Here is how I searched the 9 crystals that contain zinc for one with a band gap of 2.3 eV, to within 0.1 eV. Each band gap was calculated separately with G0W0@PBEsol in VASP. The crystal structures themselves had been relaxed beforehand with HSE06. Below is a table of the candidates with their mean atomic mass, known in advance.

```
candidate          mean atomic mass (u)
TiZn2SnO6 (R3)                       39
Mg3ZnSe2S2 (Cmm2)                    45
Zn2SiSnO6 (R3)                       37
Mg3ZnSe4 (P-43m)                     57
Mg3ZnSe2S2 (Pm)                      45
Mg3ZnS4 (P-43m)                      33
Mg2ZnCdTe4 (Cm)                      92
ZnBeTeSe (Ima2)                      70
Zn2GeSnO6 (R3)                       42
```

Since earlier results for crystals that contain zinc show that a higher mean atomic mass mostly comes with a smaller band gap, I let this guide the choice.

The search began with Mg3ZnSe2S2 (Pm), at 3.6 eV. Being too high, the result pointed to a crystal with a higher mean atomic mass. That was ZnBeTeSe, at 70 u, with a result of 2.4 eV. This is therefore the crystal the search was meant to find, reached after two runs.